The target is a minimum direct gap of 4.40 eV (within 0.01 eV) for BN (P-6m2). Calculations with LDA in CP2K 2026.2 locate the required biaxial strain in the (0001) plane. The accessible settings are limited to -1, 0, +1 and +2 %.

We start at +2 % and obtain 4.17 eV. With the first run at an extreme setting falling short of the target, the search continues only toward the remaining side. At 0 %, the value is 4.33 eV. From a straight line through the two latest results, the target lies near -0.9 %. We use -1 %, the closest setting, and obtain 4.40 eV. This value is within the tolerance, and the search stops here after three runs.